The question is at which thickness of a film with (100) faces the mean nearest-neighbour distance of CoF2 (rutile) reaches 1.961 Å, within 0.001 Å. I answered it with PBEsol calculations in Quantum ESPRESSO 7.5. The settings available to me are 4.6, 6.9, 9.2 and 11.5 Å, and nothing in between.

At 6.9 Å, the first result is 1.957 Å. That is too low. One run doesn't show which way to go, so I made a second one at 11.5 Å. It gives 1.964 Å.

The target is bracketed by 6.9 Å and 11.5 Å. A run at 9.2 Å, between the two, gives 1.961 Å. That is close enough to the target of 1.961 Å, and I stopped there.